The target is a mean nearest-neighbour distance of 2.832 Å for InBiTeSe2 (single layer), within 0.001 Å, and the setting to find is the biaxial strain in its plane. The runs used PBEsol in GPAW 26.7.0. The available settings for runs are -1, -0.5, 0, +0.5 and +1 %, and no others.

At +1 %, the first run gives 2.837 Å. The value so far is too high. Since stretching a crystal usually moves its atoms apart, the next run was +0.5 %, which gave 2.832 Å. The result is within the tolerance. The search is finished after two runs.